# The lattice parameter a of BaSnO3 (cubic perovskite) as a function of share of Ba replaced by Sr

We ask at which share of Ba replaced by Sr the lattice parameter a of BaSnO3 (cubic perovskite) reaches 4.14 Å, within 0.01 Å. r2SCAN calculations in VASP 6.6.1 answer this. Calculations are available only at 0, 33.3, 66.7 and 100 %.

We start at 100 %. This gives 4.07 Å. The search began at an end of the available settings. That result falls short of the target. The next candidate is 33.3 %, on the only side left. It yields 4.11 Å. The change was in the right direction but too small. We go further, to 0 %, and obtain 4.14 Å. This value is close enough to 4.14 Å. The search is complete after three runs.